At which share of Sb replaced by Bi does the band gap of Li3Sb (Fm-3m) reach 0.828 eV, within 0.005 eV? HSE06@PBE calculations in GPAW 26.7.0 answer this. The crystal structures were relaxed beforehand with r2SCAN. The answer is limited to the computed settings, which are 0, 25, 50, 75 and 100 %.

First run: 50 %, giving 0.842 eV.

The value is above the target. With one point the direction is unknown, so the next run is at 0 %, giving 1.188 eV.

Wrong direction: the next run is at 75 %, on the other side, giving 0.829 eV.

This satisfies the tolerance. No more settings are tried.

The table that follows lists each run described above, in order.

| share replaced (%) | band gap (eV) |
|---|---|
| 50 | 0.842 |
| 0 | 1.188 |
| 75 | 0.829 |